### Screening crystals that contain gold by their band gap

The task is to pick, from 12 crystals that contain gold, one with a band gap of 1.04 eV, allowing 0.09 eV either way. The band gap of each candidate is calculated with HSE06 in VASP 6.6.1, one at a time.

The table below lists the mean nearest-neighbour distance for each candidate, taken from earlier calculations.

```json
[
  {"candidate": "CdAgAuSiSe4", "structure": "I-4", "mean nearest-neighbour distance (Å)": 2.43},
  {"candidate": "Au2Se", "structure": "Pn-3m", "mean nearest-neighbour distance (Å)": 2.41},
  {"candidate": "ScInAu2S4", "structure": "P222_1", "mean nearest-neighbour distance (Å)": 2.37},
  {"candidate": "GaCd2AuS4", "structure": "I-42m", "mean nearest-neighbour distance (Å)": 2.39},
  {"candidate": "Au3Sn", "structure": "Fm-3m", "mean nearest-neighbour distance (Å)": 2.92},
  {"candidate": "AlAuTe2", "structure": "I-42d", "mean nearest-neighbour distance (Å)": 2.67},
  {"candidate": "AgAu2PSe4", "structure": "I-42m", "mean nearest-neighbour distance (Å)": 2.39},
  {"candidate": "AuPd", "structure": "CsCl type", "mean nearest-neighbour distance (Å)": 2.77},
  {"candidate": "ScAuS2", "structure": "R-3m", "mean nearest-neighbour distance (Å)": 2.36},
  {"candidate": "Au3Rh", "structure": "Cu3Au type", "mean nearest-neighbour distance (Å)": 2.86},
  {"candidate": "LaAlAu2O4", "structure": "C2/m", "mean nearest-neighbour distance (Å)": 2.00},
  {"candidate": "AuSn", "structure": "NiAs type", "mean nearest-neighbour distance (Å)": 2.84}
]
```

Among crystals that contain gold, earlier results show that the band gap is mostly smaller when the mean nearest-neighbour distance is larger. This guided which candidate we tried.

Our first choice is GaCd2AuS4, with a calculated band gap of 1.45 eV. That is too high. The next candidate should have a larger mean nearest-neighbour distance, so we choose CdAgAuSiSe4, with 2.43 Å, and obtain 0.98 eV. This crystal fulfils the target of 1.04 eV. It is the one we were looking for, found after two runs.